### Adjusting the biaxial strain in the (001) plane to obtain a given in-plane stress in GaAlP2 (Pmn2_1)

To find the biaxial strain in the (001) plane for which the in-plane stress of GaAlP2 (Pmn2_1) is -2.934 GPa (within 0.500 GPa), I ran a series of PBEsol calculations in ABINIT 10.8.3. Only -3, -1.5, +1.5 and +3 % can be used as settings.

A first run at +1.5 % results in 1.901 GPa. I found the value to be too high. As more stretching needs more tensile stress, the next setting to try was -3 %, and it gave -4.388 GPa. Drawing a straight line through the two most recent results puts the target at roughly -2.0 %. The nearest setting I can use is -1.5 %. It gives -2.089 GPa. Between the neighbouring settings -3 % and -1.5 % the result crosses the target of -2.934 GPa, but neither run falls within the tolerance. Of the two, -1.5 % is closer, at -2.089 GPa. Interpolating linearly, I estimate that the target would be reached at about -2.1 %.

The following table gives the complete sequence of runs described above.

```
strain (%)  in-plane stress (GPa)
1.5                         1.901
-3                         -4.388
-1.5                       -2.089
```